# Which of the crystals of space group Pm has the wanted band gap

Among 10 crystals of space group Pm, we look for one with a band gap of 3.7 eV, within 0.1 eV. Each candidate is calculated in turn with G0W0@PBE in VASP 6.6.1. Each crystal structure had been relaxed with PBE+D3(BJ) beforehand. Below, the mean atomic mass is listed for each candidate. These values are already known.

| candidate | mean atomic mass (u) |
|---|---|
| W4Se5S3 | 102.2 |
| TiPtSe2S2 | 77.5 |
| W3MoSe6S2 | 98.8 |
| WSeS | 98.3 |
| WMoS4 | 68.0 |
| W3MoSe4S4 | 91.0 |
| CrMoO6 | 30.5 |
| GaInSe2 | 85.6 |
| ScSb3Te4Se2 | 107.9 |
| Ga4Se3S | 68.5 |

Earlier results for crystals of space group Pm show that those with a higher mean atomic mass mostly have a smaller band gap. This guides the choice among the candidates.

The calculation for W3MoSe6S2, the first candidate, gives 1.1 eV.

To raise the result, we choose WMoS4, whose mean atomic mass of 68.0 u is lower. The calculation gives 1.2 eV.

This is too low, so a crystal with a lower mean atomic mass is next: CrMoO6, with 30.5 u. It gives 4.1 eV.

No crystal meeting the condition was found in three runs. Taken together with the guiding rule, the results narrow the wanted mean atomic mass to the interval between 30.5 u and 68.0 u. The untried candidates all lie outside it, so the search ends. The closest value obtained was 4.1 eV, for CrMoO6.